Which of the crystals of space group Imm2 that contain oxygen has the band gap we need

I looked for one of 10 crystals of space group Imm2 that contain oxygen with a band gap of 2.287 eV within 0.090 eV, calculating the candidates one by one with SCAN in VASP. For the geometries, I used structures that had been relaxed with PBEsol beforehand.

Here are the candidates with their mean atomic mass, which we already know:

| candidate | mean atomic mass (u) |
|---|---|
| TaNbCr2O8 | 42.2 |
| CrW2MoO12 | 44.2 |
| SiGe2SnO8 | 35.0 |
| Zr2TaRuO8 | 49.4 |
| TaNbFe2O8 | 42.8 |
| CrOsW2O12 | 50.1 |
| BaSrPb2O6 | 73.5 |
| SiGeSn2O8 | 38.8 |
| ScTa2VO8 | 48.8 |
| BaSrTi2O6 | 41.7 |

Among crystals of space group Imm2 that contain oxygen, a higher mean atomic mass usually goes with a smaller band gap, at least in earlier results. That steered which candidates I picked. For CrOsW2O12, the first candidate, the band gap came out as 0.000 eV. Since the result is below the target, I picked SiGe2SnO8, whose mean atomic mass is lower, at 35.0 u. It came out at 2.339 eV. So this is the crystal in question, and the search ended after two runs.